A target change in volume per atom among point defects in crystals that contain sulfur

Which of 12 point defects in crystals that contain sulfur has a change in volume per atom of -1.5 %, within 0.2 %? To find out, we run PBE+D3(BJ) calculations in VASP 6.6.1, one candidate per run. Earlier calculations have the distance to the site's neighbours for all the candidates, listed below.

| candidate | crystal structure | defect | mean distance to neighbours (Å) |
|---|---|---|---|
| MoSeS | P6_3mc | 12.5% I, +1.5% biaxial strain in the (0001) plane | 2.78 |
| Zr2SeS3 | P3m1 | As-doped, cell of 24 atoms | 2.63 |
| HfNbS4 | P-3m1 | 6.25% N | 2.04 |
| ZrTiS4 | P-3m1 | P-doped, cell of 24 atoms | 2.58 |
| PtSn2S6 | P-3m1 | Cl-doped, cell of 36 atoms | 2.53 |
| ZrSnS4 | P3m1 | 12.5% As | 2.82 |
| SnS2 | P6_3mc | O-doped, cell of 24 atoms | 2.21 |
| GaInSeS | P3m1 | 25% Sb | 2.76 |
| TiS3 | P2_1/m | 12.5% Sc | 2.61 |
| Pt2TeSeS2 | Pm | As-doped, cell of 24 atoms | 2.55 |
| TaWSeS3 | P3m1 | In-doped, cell of 24 atoms | 2.58 |
| Ga3InSe2S2 | P3m1 | Si-doped, cell of 32 atoms | 2.39 |

Going by earlier results for point defects in crystals that contain sulfur, those whose distance to the site's neighbours is larger mostly have a change in volume per atom that is larger. That steers the next pick.

1. Starting with HfNbS4 with 6.25% N, we get a change in volume per atom of -2.5 %.
2. The result lies below the target. The next candidate therefore has a larger distance to the site's neighbours, namely Si-doped Ga3InSe2S2 at 2.39 Å, and gives -0.8 %.
3. Drawing a straight line through these two points, the target falls near a distance to the site's neighbours of 2.25 Å. Closest among the remaining crystals is O-doped SnS2 (2.21 Å), which gives -1.6 %.

Here we have it: this crystal is the one we wanted.